# Finding the share of Te replaced by Se at which Nb3Te (Pm-3n) has the required distance to the site's neighbours

This section looks for the share of Te replaced by Se at which the distance to the site's neighbours of Nb3Te (Pm-3n) is 2.8869 Å, within 0.0009 Å. All runs use HSE06 in the unnamed plane-wave code. The accessible settings are limited to 0, 6.25, 12.5 and 25 %, and no intermediate values can be run.

A first run at 6.25 % yields 2.8893 Å. Too high so far. With only one run the direction is unknown, so 25 % is tried next and gives 2.8831 Å. Drawing a straight line through the last two results points to about 13.5 %. At 12.5 %, the nearest setting available, the result is 2.8871 Å. This is within the tolerance of the target, and the search ends.

Listed in the following table are all runs, in the order they were made.

```
share replaced (%)  mean distance to neighbours (Å)
6.25                                         2.8893
25                                           2.8831
12.5                                         2.8871
```